# The maximum gap near the Fermi level of LaScSi2O7 (C2) as a function of the share of O replaced by N

This search aims to find the share of O replaced by N at which LaScSi2O7 (C2) attains a maximum gap near the Fermi level of 4.489 eV, to within 0.090 eV, using PBEsol calculations in SIESTA. Before these calculations, the structures had been relaxed with r2SCAN. Because the runs could be performed only at 0, 4.76, 7.14 and 14.29 %, the search for the wanted value is restricted to these settings.

Starting at 14.29 %, the calculation returns 2.763 eV.
With the first run at a limit of the range and its value too low, the search could move in one direction only. It turned next to 4.76 %, and the result was 2.867 eV.
The direction was right, the distance not yet sufficient, so the next run at 0 % gives 4.514 eV.
This lies within the tolerance, so the search ends here.